# Adjustment of share of Nb replaced by Ti to reach the required lattice parameter c of ZrNb3B8 (P6/mmm)

Calculations with r2SCAN in the unnamed code were run to find the share of Nb replaced by Ti that brought the lattice parameter c of ZrNb3B8 (P6/mmm) to 3.38 Å within 0.01 Å. The calculations could be set up at 0, 33.3, 66.7 and 100 % and at no other settings.

The search started at 100 %, which gave 3.32 Å.

Since the first run was already at the limit of the range and gave too low a value, the remaining settings all lay in one direction. 33.3 % was selected next. Result: 3.36 Å.

Moving further in the same direction, a run at 0 % yielded 3.38 Å.

The result met the target of 3.38 Å within the tolerance, so no further runs were made.